Question: at which biaxial strain in the plane normal to [001] does the energy above the undeformed crystal of GaP (zinc blende) reach 4.1 meV/atom, within 0.8 meV/atom? Calculations with r2SCAN in the unnamed plane-wave code answer it. The only available settings are +0.5, +1, +1.5, +2, +2.5 and +3 %.

Starting at +0.5 % gives 0.5 meV/atom.

The energy rises as the crystal is deformed further. With the current value too low, the next setting is +2 %, which yields 7.3 meV/atom.

Since the results at +0.5 % and +2 % bracket the target, +1.5 % is tried next and gives 4.2 meV/atom.

The result is within tolerance, which ends the search after three runs.